The aim is to establish the strain along [100] under uniaxial stress for which the uniaxial stress of Ta8CN7 (Pm) lies within 0.700 GPa of −6.879 GPa. To this end, runs at several settings were made with PBEsol in VASP 6.6.1. The available settings are restricted to -3, -1.5, +1.5 and +3 %, and no intermediate values can be computed.

The first run, at +1.5 %, gives 3.610 GPa. The next run uses −1.5 % and gives −3.723 GPa. This setting was chosen because the value so far was too high, and more stretching needs more tensile stress.

Drawing a straight line through the two most recent results, one expects the target at roughly −2.8 %. At −3 %, the nearest setting to this, the value is −7.243 GPa. The deviation from the target is within the tolerance, and the search ends here.